Worked example: the biaxial strain in the (001) plane at which SiGeO4 (C2) reaches a given density

We wish to know the biaxial strain in the (001) plane at which the density of SiGeO4 (C2) comes to 2.97 g/cm³, give or take 0.01 g/cm³. Calculations with PBEsol, carried out in the unnamed plane-wave code, will settle the question. We are restricted to the settings -3, -2, -1 and 0 %, since runs are possible at these and at no others.

The opening run is made at 0 %, and it returns 2.92 g/cm³.

As the current value is too low and stretching a crystal usually lowers its density, the search moves to -2 %. This gives 3.03 g/cm³.

A straight line through the last two runs reaches the target at about -0.9 %. The nearest available setting is -1 %, which gives 2.97 g/cm³.

This lies within the tolerance, so we are finished after three runs.